The aim is to find the biaxial strain in the (0001) plane that brings the in-plane stress of Nb5N6 (P6_3/mcm) to 14.8 GPa, to within 2.0 GPa. Each run is a calculation with PBEsol in Quantum ESPRESSO. Calculations are available only at -3, -1.5, +1.5 and +3 %.

At -1.5 %, the first calculation gives -9.6 GPa. The value found up to this point is too low. More stretching needs more tensile stress, so the search moves to +3 %, where the result is 15.9 GPa.

The target is reached within the tolerance, and the search finishes here. An interpolation between runs places exactly 14.8 GPa at about +2.81 %.